To find at which share of Mo replaced by Cr the Debye temperature of FeCoMo4B4 (P4/m) comes to 704 K, within 7 K, we ran calculations with SevenNet-l3i5 in SevenNet 0.13.0. Runs are possible at 25, 50, 75 and 100 % and at no other setting.

At 25 %, the first calculation gives 571 K. The starting setting sat at the edge of what is available, and the value it produced is too low. That leaves only settings on one side. Running 75 % next gives 662 K. A linear estimate from the last two runs puts the target at about 98 %. We run the nearest available setting, 100 %, and get 705 K. With this result inside the tolerance, the search for 704 K is complete after three runs.

The runs discussed so far are summarized below, in the sequence in which they were performed.

```
share replaced (%)  elastic Debye temperature (K)
25                                            571
75                                            662
100                                           705
```